This search goes through 13 crystals of space group Cm that contain nitrogen to find one whose band gap is 5.489 eV, within 0.200 eV. Candidates are run one at a time with GLLB-SC in GPAW. All structures were first relaxed with PBEsol and then used as they were.

Each candidate's mean atomic mass is known in advance. The values are:

| candidate | mean atomic mass (u) |
|---|---|
| ZrGePb2N4 | 79 |
| HfSi2GeSn2N8 | 47 |
| AsP2N5 | 26 |
| Hf2SiGe3N8 | 51 |
| Zr2HfSi2GeN8 | 43 |
| AlIn5N6 | 57 |
| AlGa5In2N8 | 45 |
| InAlN2 | 42 |
| Zr2SiGe3N8 | 39 |
| YScGaN3 | 41 |
| GaAl3N4 | 26 |
| Al7InN8 | 26 |
| SiGeN2O | 29 |

To choose the next candidate, the workflow relies on earlier results for crystals of space group Cm that contain nitrogen: in these, a higher mean atomic mass mostly comes with a smaller band gap.

The search begins with Hf2SiGe3N8, whose band gap is 2.393 eV.

That is too low, so the next candidate has a lower mean atomic mass: GaAl3N4, with 26 u. It gives 5.438 eV.

Its result is within the tolerance, so the search stops here with this crystal as the answer.